Which of 13 sulfur vacancies has a defect formation energy of 1.9 eV, within 0.1 eV? The defect formation energy is calculated with PBE+D3(BJ) in VASP, one candidate at a time. For each candidate, the maximum shift of a host atom is known from earlier calculations. The table shows these values.

```
candidate	crystal structure	defect	max. shift of a host atom (Å)
BiSb3Te4S2	R3m	S vacancy (next to 3 Sb), cell of 29 atoms	0.11
W2Mo2SeS7	Pm	S vacancy (site 3 of 7), cell of 23 atoms	0.05
SiSnSe2S2	Pm	S vacancy (next to 2 Si and 1 Sn), cell of 23 atoms	1.32
Hf3Se2S4	P-3m1	S vacancy (site 2 of 2), cell of 35 atoms	0.06
W4Te3S5	Pm	S vacancy (site 1 of 5), cell of 23 atoms	0.05
WMoSeS3	P3m1	S vacancy (site 2 of 3), cell of 23 atoms	0.04
TaWSeS3	P3m1	S vacancy (site 1 of 3), cell of 23 atoms	0.05
Mo4Se3S5	P3m1	S vacancy (site 4 of 5), cell of 35 atoms	0.08
W3MoSe2S6	Cm	S vacancy (site 5 of 6), cell of 35 atoms	0.09
CeZrS2O2	R3m	S vacancy (next to 3 Ce), cell of 23 atoms	0.05
Zr2SeS3	P-3m1	S vacancy (site 2 of 3), cell of 35 atoms	0.35
MoS2	P6_3/mmc	S vacancy, +1.5% biaxial strain in the (0001) plane, cell of 23 atoms	0.04
Sn2SeS3	P3m1	S vacancy (site 1 of 3), cell of 23 atoms	0.67
```

The choice is guided by earlier results. For sulfur vacancies, a larger maximum shift of a host atom mostly means a lower defect formation energy.

First comes the S vacancy in W2Mo2SeS7. The calculated defect formation energy is 3.4 eV. Since the result is too high, the next choice is the S vacancy in Zr2SeS3, with a larger maximum shift of a host atom of 0.35 Å. The calculation gives 3.5 eV. With the S vacancy in Zr2SeS3, the value went the wrong way. The maximum shift of a host atom alone does not decide the outcome. We go on. Since the result is too high, the next choice is the S vacancy in SiSnSe2S2, with a larger maximum shift of a host atom of 1.32 Å. The calculation gives 1.5 eV. Since the result is too low, the next choice is the S vacancy in Sn2SeS3, with a smaller maximum shift of a host atom of 0.67 Å. The calculation gives 1.8 eV. The result matches the target within the tolerance. The search ends with this crystal after four runs.